Which of 10 crystals that contain aluminium has a band gap of 1.1 eV, within 0.1 eV? We calculate the band gap for one candidate at a time, with HLE17 in VASP 6.6.1. The structures themselves were not relaxed here. That was done before, with r2SCAN.

The mean atomic mass of every candidate is already known. The table lists it.

<table>
<tr><th>candidate</th><th>structure</th><th>mean atomic mass (u)</th></tr>
<tr><td>Al3GaInAs5</td><td>R3m</td><td>64.01</td></tr>
<tr><td>AlN</td><td>P4_2/mnm</td><td>20.49</td></tr>
<tr><td>Al4C3</td><td>R-3m</td><td>20.57</td></tr>
<tr><td>ScAlSb2O6</td><td>R3m</td><td>41.15</td></tr>
<tr><td>Al2GaSbAs2</td><td>I-4m2</td><td>65.88</td></tr>
<tr><td>Sc2AlIn2N5</td><td>R-3m</td><td>41.66</td></tr>
<tr><td>Al2GaAs2P</td><td>I-4m2</td><td>50.75</td></tr>
<tr><td>AlAgO2</td><td>P6_3/mmc</td><td>41.71</td></tr>
<tr><td>AlGaAg2S4</td><td>I-4</td><td>55.09</td></tr>
<tr><td>TaAlPt</td><td>half-Heusler</td><td>134.34</td></tr>
</table>

Earlier results give a useful hint, at least for crystals that contain aluminium. The mean atomic masses and band gaps mostly move in opposite directions. So a candidate with a higher mean atomic mass likely has a smaller band gap.

ScAlSb2O6 comes first. It gives 4.0 eV. That is too high. So the next crystal should have a higher mean atomic mass. We pick Al2GaSbAs2, with 65.88 u. It gives 1.1 eV. This is the crystal the search was looking for.